The biaxial strain in the (0001) plane giving Hf2Se3S (P3m1) a strain normal to the plane of 0.953 % (within 0.100 %) is sought. Each run uses r2SCAN+rVV10 in VASP 6.6.1. Runs are available only at -2, -1, +1 and +2 %.

At +1 %: -0.482 %. The result is too low, and a crystal that is stretched in a plane usually gets thinner across it. That points to -1 %, which was run next and gives 0.479 %. From a linear fit to the last two runs, target near -2.0 %. Closest setting -2 % gives 0.935 %. The result is close enough to 0.953 %. Search ends.